This experiment searches 12 crystals with the zinc-blende structure for a mean nearest-neighbour distance of 2.6975 Å, allowing 0.0300 Å either way. Each candidate is calculated separately with PET-OMat-S+D3(BJ), using UPET. As a guide, the mean atomic mass of each candidate, already known, is listed in the following table.

| candidate | mean atomic mass (u) |
|---|---|
| BAs | 42.9 |
| HgSe | 139.8 |
| CuI | 95.2 |
| NaCl | 29.2 |
| ZrC | 51.6 |
| AlAs | 51.0 |
| InAs | 94.9 |
| InP | 72.9 |
| AlN | 20.5 |
| SiC | 20.0 |
| BN | 12.4 |
| HfC | 95.3 |

The choice of candidates is guided by a trend seen in earlier results for crystals with the zinc-blende structure: where the mean atomic mass is higher, the mean nearest-neighbour distance is mostly larger as well.

The first candidate is ZrC, with a mean nearest-neighbour distance of 2.1882 Å. Since the value is too low, the next crystal should have a higher mean atomic mass. The choice is HfC, at 95.3 u, and it yields 2.1660 Å. HfC takes the value further from the target, not closer, which shows that the mean atomic mass is only part of the picture. The search carries on. Since the value is too low, the next crystal should have a higher mean atomic mass. The choice is HgSe, at 139.8 u, and it yields 2.6770 Å. The deviation is within the tolerance. The crystal sought has therefore been found after three runs.